Calculations with PET-OMat-S in UPET 0.3.1 serve to find the biaxial strain in the (001) plane that brings the density of Ga3In3As2N4 (Cm) to 5.740 g/cm³, to within 0.010 g/cm³. Calculations are available only at 0, +1, +2 and +3 %, so the answer must be chosen from these settings.

The first run, at 0 %, gives 6.003 g/cm³. Because stretching a crystal usually lowers its density, a value that is too high calls for a move to +1 %. That setting gives 5.946 g/cm³. Moving on in the same direction to +2 % gives 5.836 g/cm³, since the previous step had not gone far enough. A linear estimate places the target at about +2.9 %. At +3 %, the nearest available setting, the result is 5.739 g/cm³. With this result inside the tolerance, the search stops.